### Matching a wanted band gap among films that contain gallium

Here the question is which crystal among 12 films that contain gallium reaches a band gap of 0.44 eV, within 0.09 eV. We calculate the band gap candidate by candidate with PBEsol in Quantum ESPRESSO.

The following table shows the mean nearest-neighbour distance for each candidate, as obtained in earlier calculations.

| candidate | crystal structure | film | mean nearest-neighbour distance (Å) |
|---|---|---|---|
| Al2Ga3P4N(11-20) | R3m | 7.5 Å | 2.19 |
| Ga2In2SbAs3(010) | Cm | 6.3 Å | 2.53 |
| GaAuO3(010) | Cc | 6.3 Å | 1.88 |
| Li2AlGaO4(010) | C2/m | 5.7 Å | 1.87 |
| Li2GaPd(110) | F-43m | 8.5 Å | 2.53 |
| GaAlN2(11-20) | P3m1 | 6.3 Å | 1.84 |
| GaInBiSb(11-20) | R3m | 6.8 Å | 2.74 |
| GaIn2AsP2(010) | Imm2 | 6.1 Å | 2.45 |
| Li2GaRh(110) | F-43m | 8.4 Å | 2.49 |
| Ga2InN3(100) | Cmc2_1 | 14.9 Å | 1.95 |
| GaIn4AsP4(010) | Cm | 6.2 Å | 2.47 |
| AlGaIn2P4(010) | Cm | 8.0 Å | 2.38 |

Since earlier results for films that contain gallium show that those with a larger mean nearest-neighbour distance mostly have a smaller band gap, we let the mean nearest-neighbour distance guide our choice.

As a first candidate we take Ga2InN3(100), which gives 1.16 eV. Since we are above the target, the next candidate should have a larger mean nearest-neighbour distance. We choose Al2Ga3P4N(11-20), whose mean nearest-neighbour distance is 2.19 Å, and get 1.46 eV. Against our expectation, the result for Al2Ga3P4N(11-20) moved away from the target, a reminder that the mean nearest-neighbour distance is only a rough guide. The search continues. Because the value is above the target, we look for a larger mean nearest-neighbour distance and take Li2GaRh(110) (2.49 Å). Its result is 0.00 eV. From the last two results, a linear estimate gives a mean nearest-neighbour distance of roughly 2.40 Å. Among the candidates left, AlGaIn2P4(010) is nearest with 2.38 Å. The result is 1.66 eV. A straight line through the last two results puts the target at a mean nearest-neighbour distance of about 2.46 Å. Nearest remaining: GaIn2AsP2(010) (2.45 Å), which gives 0.39 eV. This is the crystal we wanted, found after five runs.